# Adjusting the pressure to obtain a target mean nearest-neighbour distance for KLiNb2O6 (R32)

To locate the pressure giving a mean nearest-neighbour distance of 2.034 Å (within 0.003 Å) for KLiNb2O6 (R32), a series of PBEsol calculations was run in Quantum ESPRESSO 7.5. The grid of settings comprised 0, 3, 6 and 12 GPa only.

The first run, at 3 GPa, gave 2.050 Å. The result was too high. It is known that pressure usually brings the atoms closer together. The search therefore moved to 12 GPa, and this run gave 2.011 Å. From the last two points, a linear estimate put the target at roughly 6.7 GPa. The closest setting, 6 GPa, was used next and gave 2.035 Å. This was within the tolerance, and the search ended.